### Screening sheets that contain boron for a chosen electron affinity

Aim of this series: pick out, from 13 sheets that contain boron, a crystal with an electron affinity of 4.022 eV within 0.100 eV, calculating one candidate at a time with PBEsol in GPAW 26.7.0. Earlier calculations had given the band gap for every candidate. These values are listed below.

| candidate | band gap (eV) |
|---|---|
| Al3BP4 | 1.4 |
| AlBSb2 | 0.7 |
| B3P2N | 0.8 |
| BAs | 0.7 |
| AlBP2 | 1.6 |
| BP | 0.9 |
| B2AsN | 1.1 |
| AlB3P4 | 1.4 |
| AlBAs2 | 1.4 |
| B2SbN | 0.2 |
| AlB2N3 | 3.9 |
| B2PN | 1.7 |
| AlB3N4 | 4.2 |

Previous results for sheets that contain boron had shown that the electron affinity was mostly smaller where the band gap was larger. This was used to pick candidates.

Run 1 was on AlB3P4. The electron affinity came to 3.885 eV. Result too low. Moved to a smaller band gap with B2AsN (1.1 eV): 4.045 eV. That matched the target of 4.022 eV within the tolerance, and the search among crystals stopped here.